A search among films with (010) faces for a given ionisation energy

The search covers 15 films with (010) faces, with an ionisation energy of 5.276 eV, within 0.100 eV, as the aim. One candidate at a time is calculated with PBEsol in GPAW.

For each candidate the mean nearest-neighbour distance is known from earlier calculations and appears in the following table.

```
candidate      crystal structure                               film  mean nearest-neighbour distance (Å)
Al6As5P(010)                  Cm                             12.0 Å                                 2.41
Cu2GeS3(010)                  Cc                             16.7 Å                                 2.24
Al4GaAs5(010)                 Cm                              8.0 Å                                 2.44
CsBaI3(010)                 Pnma                             10.5 Å                                 3.42
BaSnS2(010)               P2_1/c                              6.0 Å                                 2.67
Ge4SnTe5(010)                 Cm                              4.2 Å                                 2.78
CsI3(010)                   Pnma                             17.0 Å                                 3.13
HfTiO4(010)             P2_12_12                             10.1 Å                                 1.90
Si3GeBr(010)                   –  13 Å, H-capped, Br at the surface                                 2.32
Si3GeCl(010)                   –  13 Å, H-capped, Cl at the surface                                 2.26
Pb2TeS(010)                    –              8 Å, S at the surface                                 2.94
Al2O3(010)                  Pbcn                              4.8 Å                                 1.82
HfSnO4(010)                 Cmmm                             13.7 Å                                 2.02
HfSnS3(010)                 Pnma                              7.4 Å                                 2.42
Ge2N2O(010)               Cmc2_1                             11.6 Å                                 1.79
```

Among films with (010) faces, a larger mean nearest-neighbour distance has mostly come with a lower ionisation energy in earlier results, which guides the selection.

The first candidate is Ge4SnTe5(010), with an ionisation energy of 4.405 eV. Since the result is too low, Si3GeCl(010) is taken next, with its smaller mean nearest-neighbour distance of 2.26 Å. It gives 5.672 eV. The last two results, joined by a straight line, point to a mean nearest-neighbour distance of about 2.42 Å. Of the remaining crystals, HfSnS3(010), with 2.42 Å, is closest and gives 5.962 eV. Against expectation from the mean nearest-neighbour distance, the result for HfSnS3(010) lies further from the target. Further candidates follow. Since the result lies above the target, the next candidate should have a larger mean nearest-neighbour distance. The choice is BaSnS2(010) (2.67 Å), giving 3.952 eV. Drawn through the last two results, a straight line meets the target at a mean nearest-neighbour distance of about 2.51 Å. Nearest among those left is Al4GaAs5(010), at 2.44 Å. It yields 5.320 eV. This crystal is therefore the one sought, found after five runs.